Calculations with the chgnet package at the CHGNet 0.3.0+D3(BJ) level were used to find the biaxial strain in the (001) plane for which the strain normal to the plane of ZrI4 (P-43m) lies within 0.300 % of 2.557 %. I could run the calculations only at the following settings: -2, -1, +1 and +2 %.

At +2 %, the first calculation yielded -2.607 %.

It is known that a crystal that is stretched in a plane usually gets thinner across it. Because the current value was too low, this pointed to +1 % as the next setting, and the run there gave -1.154 %.

A straight line through the last two runs reaches the target at about -1.6 %. The nearest available setting is -2 %, and it gave 2.583 %.

This is within the tolerance, so the search ended there after three runs.

All of the calculations discussed above are summarised in the following table in order of execution.

```
strain (%)  normal strain (%)
2                      -2.607
1                      -1.154
-2                      2.583
```